# A search over the pressure for a wanted volume per atom of TaNbO5 (Cmcm)

For TaNbO5 (Cmcm), the pressure is to be found at which the volume per atom comes to 18.785 Å³ ± 0.100 Å³. Each setting is calculated with rSCAN in VASP 6.6.1. Calculations are available only at the following settings: 0, 2, 4 and 8 GPa.

At 4 GPa, the starting point, the calculation gives 18.020 Å³.
Because pressure lowers the volume per atom, a result that is too low tells us which side to search next. The protocol takes 2 GPa and obtains 18.465 Å³.
A linear estimate from the last two points puts the target near 0.6 GPa, so the run is made at 0 GPa, the closest setting available, and gives 18.793 Å³.
The result lies close enough to the target of 18.785 Å³, and the search stops after three runs.

The table below lists all runs described above, in the order in which they were carried out.

```
pressure (GPa)  volume per atom (Å³)
4                             18.020
2                             18.465
0                             18.793
```